For ThSiO4 (I4_1/amd), the thickness of a film with (110) faces giving a band gap of 5.69 eV within 0.03 eV is searched for, using HSE06 as implemented in VASP 6.6.1. Prior to these calculations, the structures were relaxed with r2SCAN. The settings considered here are restricted to 5, 7.6, 10.1 and 12.6 Å.

A first calculation at 12.6 Å gives 5.88 eV. The first calculation used the setting at one end of the range and gave a value above the target. The search was accordingly restricted to the remaining side, where 7.6 Å yielded 5.67 eV. The result is therefore sufficiently close to the target of 5.69 eV, and no further runs were needed.